To find the share of Te replaced by S that gives Hg4Te3Se (Pmm2) a Young's modulus of 60.44 GPa (within 1.00 GPa), we ran a series of Stillinger-Weber calculations in LAMMPS. Keep in mind that the calculations are available at 0, 33.3, 66.7 and 100 % and at no other settings.

The first run, at 33.3 %, gives 45.61 GPa.

Too low. One run is not enough to know which way to go, so the next run is at 66.7 %. It gives 51.11 GPa.

The direction was right, but the step was too short. The next run, further on at 100 %, gives 60.88 GPa.

This falls inside the tolerance, so no further runs are needed. In total the search took three runs.

By interpolation between the runs, the value would hit 60.44 GPa exactly at roughly 98.5 %.